For TiW4 (Fmmm), we look for the biaxial strain in the (001) plane at which the in-plane stress comes to 3.350 GPa within 0.800 GPa. All runs use EAM and are done in LAMMPS 22 Jul 2025. Runs can be done at -1.6, -0.8, +0.8 and +1.6 %, but not at any setting in between or beyond.

At +1.6 %, the first result is 7.145 GPa. Physics helps here: more stretching needs more tensile stress. As the current value is too high, we move to −0.8 %. The result is −4.075 GPa. From a straight line through the two latest results, the target should be reached at about +0.79 %. Running at +0.8 %, the nearest option, gives 3.737 GPa. That meets the target of 3.350 GPa. The search is complete after three runs.